Calculations with PBEsol in VASP 6.6.1 tell us at which thickness of a film with (100) faces the mean nearest-neighbour distance of TaVN2 (Imm2) equals 2.0402 Å within 0.0020 Å. The available runs use 4.3, 5.7, 7.1 and 8.5 Å, and nothing lies in between.

The first run, at 4.3 Å, gives 2.0128 Å. The search starts at the end of the available range, but the value there is too low. As a result, every remaining candidate lies on one side, and 5.7 Å comes next. It yields 2.0140 Å.

Still not far enough, so the search moves further to 8.5 Å, which gives 2.0535 Å. The target falls between the values at 5.7 Å and 8.5 Å. We therefore choose 7.1 Å, between the two, and get 2.0408 Å. This lies within the tolerance, so the search stops after four runs.